The minimum optical phonon frequency of 14 crystals of space group Cc is calculated one candidate at a time, with MACE-MPA-0 in MACE, until one comes within 5 cm⁻¹ of 60 cm⁻¹. Values of bulk modulus from earlier calculations are available for all candidates and are given below.

| candidate | bulk modulus (GPa) |
|---|---|
| HfSiN2O | 122.31 |
| ScInO3 | 150.59 |
| SiSnN2O | 70.27 |
| YNbMn2O6 | 101.98 |
| In2PbO4 | 33.16 |
| YMg2NbO6 | 97.83 |
| AlInO3 | 82.78 |
| Na4GeO3 | 39.54 |
| Lu4NbAlO10 | 88.91 |
| NbSbO5 | 112.96 |
| Ti2N2O | 200.66 |
| Ca2MgTe3 | 30.05 |
| ZrTiN2O | 169.51 |
| AsPO5 | 31.37 |

Among crystals of space group Cc, earlier calculations indicate that those with a higher bulk modulus generally also have a higher minimum optical phonon frequency, and the selection was made on this basis.

The search begins with SiSnN2O, which gives 99 cm⁻¹.

The result lies above the target, so AsPO5, whose bulk modulus is lower at 31.37 GPa, is calculated next. It yields 64 cm⁻¹.

As the result lies within the tolerance, the search ended with this crystal.